For SiO2 (P1), which share of Si replaced by Ge gives a band gap of 5.72 eV? Within 0.10 eV is close enough. Calculations with r2SCAN+D3(BJ)-ATM in the unnamed plane-wave code will tell. Runs are only possible at 0, 25, 50 and 100 %.

The first run is at 50 %. It gives 5.20 eV.

That is too low. A second point is needed to see the trend. At 0 % the value is 6.55 eV.

A linear estimate from the last two points puts the target near 31 %. We run at 25 %, the closest setting on offer, and get 5.78 eV.

The target is met, so the search finishes.